**Films that contain phosphorus: locating a crystal with a prescribed ionisation energy**

We searched 10 films that contain phosphorus for a crystal whose ionisation energy equals 6.419 eV to within 0.100 eV, calculating one candidate at a time with HSE06 in VASP 6.6.1. All crystal structures had been relaxed with PBEsol before these calculations. The band gap of each candidate, known from earlier calculations, is listed below.

```
candidate	crystal structure	film	band gap (eV)
Al5As4P(100)	I-4m2	4.0 Å	2.679
Ga2SbP(110)	–	8 Å, Sb at the surface	0.706
SrCaPBr(110)	P4/mmm	6.1 Å	1.731
Ba5P4(001)	Pnma	8.4 Å	1.241
Al2GaP3(11-20)	P3m1	3.9 Å	2.873
Al2AsP(11-20)	P3m1	5.9 Å	1.756
In2AsP(11-20)	R3m	8.5 Å	1.766
Ca4P2O(100)	I4/mmm	11.1 Å	0.673
ScInPN(11-20)	R3m	7.5 Å	2.017
Al2SbP(11-20)	R3m	8.2 Å	1.486
```

Candidates were selected using the trend found earlier for films that contain phosphorus: a larger band gap mostly came with a higher ionisation energy. Starting with In2AsP(11-20), we obtained 5.439 eV. The next candidate, ScInPN(11-20), was chosen for its larger band gap of 2.017 eV, because the previous value was too low. It gave 5.283 eV. The result for ScInPN(11-20) moved away from the target, against the rule of thumb, so the band gap did not determine the outcome by itself. The search continued. Since the value fell short of the target, the next candidate had a larger band gap. This was Al5As4P(100) (2.679 eV), which gave 6.124 eV. The value was below the target. A crystal with a larger band gap, Al2GaP3(11-20) at 2.873 eV, was calculated next and yielded 6.361 eV. This matched the target of 6.419 eV within the tolerance, so this crystal was the one being looked for.